Using LAK in VASP, we determine the strain along [010] under uniaxial stress at which Al3InN4 (Cm) attains a minimum direct gap of 3.144 eV, to within 0.010 eV. The calculations start from structures relaxed with r2SCAN. We compute this quantity only at -3, -1.5, 0, +1.5 and +3 %.

The search begins at -1.5 %, which yields 3.072 eV. The value falls short of the target. Since one run does not reveal the direction, we calculate a second point at +1.5 % and obtain 3.210 eV. From a linear estimate, the target lies at about +0.1 %. The nearest setting we can use is 0 %, and it yields 3.147 eV. With this value inside the tolerance around the target of 3.144 eV, the search concludes.